For Ti3MoSi4 (Pm) we set out to find the strain along [010] under uniaxial stress at which its volume per atom reaches 14.730 Å³, within 0.007 Å³, by calculation with PBE in VASP. The calculations could only be carried out at 0, +1, +2 and +3 %, so the answer has to be read from these settings.

A first run at 0 % yielded 14.679 Å³.

The value obtained so far was too low, and since stretching a crystal usually gives it more volume, the search moved to +1 %, which gave 14.725 Å³.

That is close enough to the target of 14.730 Å³, and no further runs were needed.